### Finding the biaxial strain in the (0001) plane that gives MnNiP (P-62m) the wanted volume per atom

For MnNiP (P-62m), I look for the biaxial strain in the (0001) plane that brings the volume per atom to 11.413 Å³, with a tolerance of 0.020 Å³. Each run is a PBE calculation in the unnamed plane-wave code. The settings at which I am able to carry out runs are -1.6, -0.8, 0, +0.8 and +1.6 %.

The first run, at +1.6 %, gives 11.586 Å³.

My result is too high at this point. Since stretching a crystal usually gives it more volume, the next setting should be +0.8 %. It gives 11.508 Å³.

If I draw a straight line through the last two results, it meets the target near −0.17 %. I run the closest available setting, 0 %, and obtain 11.424 Å³.

The result is close enough to the target, so I end the search after three runs.